Bulk modulus as the selection criterion among crystals of space group Im-3m

The aim was to find which of 12 crystals of space group Im-3m had a bulk modulus of 94.06 GPa, within 7.00 GPa. The bulk modulus was calculated for one candidate at a time with PET-OMAD-S in UPET 0.3.1. Earlier calculations had already given the formation energy for every candidate. These values are shown in the table.

| candidate | formation energy (eV/atom) |
|---|---|
| Al4RuOs3 | -0.4151 |
| AlRu4Si3 | -0.7552 |
| Al3Ru4Ge | -0.5921 |
| Y3ScCu4 | -0.2198 |
| TiRu4Si3 | -0.8324 |
| LiLa3Ag4 | -0.2430 |
| Ti3Ru4Si | -0.8200 |
| Sc3TiRu4 | -0.5629 |
| Zn7Pt3 | -0.2484 |
| Sr3CaPb12 | -0.3861 |
| Al4Rh3Ir | -1.0567 |
| AgTe3 | -0.0225 |

Among crystals of space group Im-3m, a higher formation energy had mostly gone with a lower bulk modulus in earlier results. The search used this as a guide, within crystals of space group Im-3m only.

For LiLa3Ag4, the first candidate, the result was 49.95 GPa.

Since the value fell short of the target, Al4RuOs3 was chosen for its lower formation energy of -0.4151 eV/atom. Its result was 227.98 GPa.

Linear estimate of the formation energy at the target: about -0.2856 eV/atom. Nearest remaining candidate: Zn7Pt3 (-0.2484 eV/atom). Result: 91.79 GPa.

This was the crystal sought, and the search for 94.06 GPa ended after three runs.